## Search over pressure for a target density in Ga2O3 (corundum)

Using the unnamed code with LDA, we look for the pressure at which the density of Ga2O3 (corundum) comes to 7.14 g/cm³, to within 0.03 g/cm³. Sampling is restricted to -2, 0, 4.5, 9 and 22.5 GPa, with nothing in between.

Starting at 0 GPa yields 6.61 g/cm³. It is known that pressure raises the density. With the current value too low, that points to 9 GPa, and the run there gives 6.85 g/cm³. Following a straight line through the last two runs leads to about 19.9 GPa. At 22.5 GPa, nearest to that, the result is 7.16 g/cm³. This falls within the tolerance, so the search for 7.14 g/cm³ ends with three runs.

Below, the runs appear in the sequence in which they were carried out.

| pressure (GPa) | density (g/cm³) |
|---|---|
| 0 | 6.61 |
| 9 | 6.85 |
| 22.5 | 7.16 |